### Tuning the density of states near the Fermi level of Ti (fcc) by thickness of a film with (001) faces

Ti (fcc), density of states near the Fermi level. Want 2.205 states/eV per atom, within 0.020 states/eV per atom. Will scan thickness of a film with (001) faces. r2SCAN calculations in the unnamed code. Settings are limited to 6.1, 10.1, 14.2 and 18.3 Å. Other values cannot be run.

First run at 14.2 Å: 1.837 states/eV per atom.
Under the target. A second setting is needed, 18.3 Å. Result is 1.799 states/eV per atom.
Wrong way. Tried the other side, at 6.1 Å: 2.201 states/eV per atom.
That is within the tolerance. We stop here.